This memo tracks a search over 12 films with (001) faces. Target electron affinity: 4.0 eV, within 0.1 eV. Runs use LDA in VASP 6.6.1, one crystal at a time. Geometry relaxation was done with a different method, PBEsol, before these calculations. From earlier calculations, the band gap of every candidate is known. It is listed below.

<table>
<tr><th>candidate</th><th>crystal structure</th><th>film</th><th>band gap (eV)</th></tr>
<tr><td>MgTa2O6(001)</td><td>P4_2/mnm</td><td>18.4 Å</td><td>2.56</td></tr>
<tr><td>HfTiO4(001)</td><td>P2_1</td><td>5.0 Å</td><td>2.55</td></tr>
<tr><td>ZrSiO4(001)</td><td>I4_1/a</td><td>5.2 Å</td><td>4.13</td></tr>
<tr><td>Si3GeO8(001)</td><td>Immm</td><td>9.1 Å</td><td>2.14</td></tr>
<tr><td>PbI2(001)</td><td>rutile</td><td>11.8 Å</td><td>1.78</td></tr>
<tr><td>PbF2(001)</td><td>–</td><td>8 Å, Pb at the surface</td><td>4.29</td></tr>
<tr><td>TaAlTeO3(001)</td><td>–</td><td>10 Å, Te at the surface</td><td>0.18</td></tr>
<tr><td>ZrO2(001)</td><td>P2_1/c</td><td>7.8 Å</td><td>3.78</td></tr>
<tr><td>Si3Ge2(001)</td><td>C2/m</td><td>16.0 Å, H-capped</td><td>0.86</td></tr>
<tr><td>TiO2(001)</td><td>–</td><td>14 Å, O at the surface</td><td>2.58</td></tr>
<tr><td>SiGe(001)</td><td>Pmma</td><td>22.2 Å, H-capped</td><td>0.58</td></tr>
<tr><td>Ir2SbAsS2(001)</td><td>P2_1</td><td>5.9 Å</td><td>0.38</td></tr>
</table>

In earlier results for films with (001) faces, band gap and electron affinity mostly move in opposite directions. A larger band gap points to a smaller electron affinity. The next candidate is picked on that basis.

Start: TaAlTeO3(001), with an electron affinity of 4.6 eV.

Too high. Next is a crystal with a larger band gap: Si3Ge2(001), at 0.86 eV. It gives 4.0 eV.

The target was 4.0 eV. This crystal meets it, so the search stops.